### Crystals that contain zinc with a prescribed effective electron mass

Among 14 crystals that contain zinc, the one sought has an effective electron mass of 0.104 mₑ, allowing 0.020 mₑ. Its effective electron mass is obtained candidate by candidate with TASK in GPAW. All structures were first relaxed with r2SCAN. The table lists the band gap for each candidate, known from earlier calculations.

| candidate | band gap (eV) |
|---|---|
| Zn2CdTeSe2 (P3m1) | 1.134 |
| Mg2Zn2SeS3 (Pmm2) | 3.967 |
| Zn4TeSe2S (Cm) | 2.485 |
| Mg3ZnSeS3 (Pmm2) | 4.678 |
| HfZnN2 (R-3m) | 2.368 |
| Zn4SeS3 (Pmm2) | 3.415 |
| ZnCd4Se2S3 (Imm2) | 2.179 |
| ZnP2 (P2_1/c) | 1.344 |
| ZnHgSe2 (Pmn2_1) | 1.025 |
| ZnPbSe2 (Pmn2_1) | 2.306 |
| MgZn3SeS3 (Pm) | 3.711 |
| ZnCdSn2As4 (I-4) | 0.565 |
| Mg3Zn2Cd5Se4S6 (P1) | 2.923 |
| Zn2TeSe (P3m1) | 1.837 |

For crystals that contain zinc, earlier results show that the effective electron mass is mostly larger where the band gap is larger. This rule guides which candidate comes next.

A first calculation, for Mg2Zn2SeS3, yields 0.276 mₑ. With the result too high, Zn4TeSe2S is chosen for its smaller band gap of 2.485 eV. It returns 0.177 mₑ. The last two points, taken on a straight line, suggest a band gap of about 1.392 eV. The best remaining match is ZnP2, with 1.344 eV, and its result is 0.360 mₑ. Contrary to the rule of thumb, ZnP2 lands further from the target. Other factors besides band gap play a part. With the result too high, ZnCdSn2As4 is chosen for its smaller band gap of 0.565 eV. It returns 0.039 mₑ. Joining the two latest results by a straight line points to a band gap of roughly 0.723 eV. ZnHgSe2, with 1.025 eV, is nearest among those left and yields 0.098 mₑ. With this result, the crystal sought has been found, and the search stops after five runs.